## Identifying a crystal with a specified ionisation energy among films that contain oxygen

This section searches 9 films that contain oxygen for an ionisation energy of 6.6 eV, with a tolerance of 0.1 eV. The ionisation energy of each candidate is computed in turn with the unnamed code at the r2SCAN+D3(BJ)-ATM level. The calculations used crystal structures relaxed with r2SCAN.

Earlier calculations provide the band gap for all candidates, as listed below.

| candidate | crystal structure | film | band gap (eV) |
|---|---|---|---|
| LaYO3(10-10) | R32 | 6.9 Å | 3.23 |
| LiNbO3(001) | C2/c | 9.8 Å | 3.24 |
| KNa2AsO4(100) | I-42m | 11.5 Å | 3.96 |
| ScIn2Cu3O6(010) | C2/m | 14.8 Å | 0.84 |
| MgZn4O5(110) | I4/mmm | 4.3 Å | 1.62 |
| AlInCu2O4(10-10) | P-3m1 | 13.3 Å | 0.63 |
| ZrHf3O8(100) | Cmmm | 6.8 Å | 4.56 |
| TiO2(11-20) | P6_222 | 9.5 Å | 3.40 |
| LiNbO2(11-20) | P6_3/mmc | 5.7 Å | 0.20 |

Earlier results for films that contain oxygen show that those with a larger band gap mostly have a higher ionisation energy. This was used to guide the choice.

The first calculation is for LiNbO2(11-20) and gives 2.8 eV. The result is too low, so a crystal with a larger band gap is chosen next: KNa2AsO4(100), with 3.96 eV. It gives 6.6 eV. The search ends here, as this crystal fits the target. In total, two runs were made.